We want the number of layers at which MoS2 (R3m) has a band gap of 1.787 eV, within 0.050 eV. To find it, runs are made with PBE+D3(BJ) in VASP. Runs are possible at 1, 2, 3 and 5 layers and at no other settings.

The first run, at 5 layers, gives 0.793 eV. With the first run already at an end of the range and its value too low, there was just one direction left to go. Moving that way to 3 layers gave 0.991 eV. That was a move in the right direction, though not a large enough one. Going further, to 2 layers, gives 1.209 eV. We are closer but not yet there. A run further on, at 1 layer, yields 1.782 eV. That is close enough to the target to count, and the search ends here.

Taken together, the runs form the table below, arranged in the order in which they were made.

| layers | band gap (eV) |
|---|---|
| 5 | 0.793 |
| 3 | 0.991 |
| 2 | 1.209 |
| 1 | 1.782 |